One candidate at a time, the maximum gap near the Fermi level of 8 bromine-doped crystals is calculated with HSE06 in VASP until one lies within 0.10 eV of 2.50 eV. For each candidate, the change in volume per atom is already known from earlier calculations:

| candidate | crystal structure | defect | change in volume (%) |
|---|---|---|---|
| SiO2 | P6_322 | Br-doped, cell of 36 atoms | 2.11 |
| BeTe | zinc blende | Br-doped, cell of 54 atoms | −0.29 |
| C | diamond | Br-doped, cell of 54 atoms | 5.04 |
| Cd4Te3S | Pmm2 | Br-doped, cell of 32 atoms | 2.79 |
| Ba5Ta4O15 | P-3m1 | Br-doped, cell of 24 atoms | 7.56 |
| BaTe | CsCl type | Br-doped, cell of 32 atoms | −0.89 |
| Li3PO4 | Pmn2_1 | Br-doped, cell of 32 atoms | 8.35 |
| AlAs | zinc blende | Br-doped, cell of 54 atoms | 0.55 |

In earlier results for bromine-doped crystals, the maximum gap near the Fermi level is mostly larger where the change in volume per atom is larger. This is used to choose the next candidate. A first calculation, for Br-doped Cd4Te3S, yields a maximum gap near the Fermi level of 1.24 eV. This is too low, so a crystal with a larger change in volume per atom is next: Br-doped Ba5Ta4O15, with 7.56 %. It gives 3.90 eV. A straight line through the last two results puts the target at a change in volume per atom of about 5.05 %. Of those left, Br-doped C comes nearest (5.04 %), and it gives 2.56 eV. Here the search stops, since this crystal meets the target within the tolerance.